Calculations with HSE06 in VASP 6.6.1 determine at which strain along [0001] under uniaxial stress the mean nearest-neighbour distance of GaAgO2 (R-3m) reaches 2.0197 Å, to within 0.0008 Å. No setting other than -0.8, 0, +0.8 and +1.6 % can be run.

A first calculation at 0 % returns 2.0246 Å. It is known that stretching a crystal usually moves its atoms apart. The value so far is too high, so the search continues with -0.8 %, which yields 2.0193 Å. This is within the tolerance, so the search ends. An interpolation between runs puts the setting for exactly 2.0197 Å near -0.740 %.